## The pressure that gives LiBC (P6_3/mmc) a chosen lattice parameter a

The task is to find a pressure for LiBC (P6_3/mmc). At that pressure, the lattice parameter a should be 2.737 Å, within 0.002 Å. Calculations with PBE+D3 in SIESTA 5.4.2 answer this. The settings at which a calculation may be performed are restricted to 0, 3, 6 and 12 GPa.

Start at 0 GPa. The result is 2.758 Å. So far the result was too high. It is known that pressure usually shortens the lattice parameters. That pointed to 3 GPa as the next setting. The run gave 2.747 Å. The last two runs give a straight line. That line hits the target at roughly 5.7 GPa. So the next run is at 6 GPa. It yields 2.736 Å. This result is within the tolerance. In total the search used three runs.